This search sought the strain along a shortest lattice vector under uniaxial stress giving WMoSe2S2 (single layer) a band gap of 1.48 eV, within 0.01 eV. All runs used GFN1-xTB with tblite. Runs were possible only at 0, +0.8, +1.6 and +3.2 %.

The first run, at 0 %, gave 1.70 eV. An initial value above the target, obtained at the limit of the range, left settings on only one side to try. Next was +0.8 %: 1.66 eV.

The value approached the target without reaching it, so +1.6 % was tried next. It returned 1.61 eV. A straight line through the last two runs reached the target at about +3.68 %. The nearest available setting, +3.2 %, gave 1.48 eV. This was within the tolerance, and the search for 1.48 eV ended after four runs.